Finding the shear strain between [100] and [001] that gives KLaTi2O6 (P4/mmm) the minimum optical phonon frequency we want

We want the shear strain between [100] and [001] at which the minimum optical phonon frequency of KLaTi2O6 (P4/mmm) reaches 33 cm⁻¹, within 1 cm⁻¹, and we find it with PBEsol calculations in VASP. We can only run calculations at 0, +1.2, +2.4 and +3.6 %, so those are the settings we have to work with.

Running first at 0 %, we get 30 cm⁻¹.
Starting at an end of the range, we get a value that is too low. That leaves one direction to search in. +1.2 % comes next and gives 33 cm⁻¹.
That falls inside the tolerance around the target, and we are done after two runs.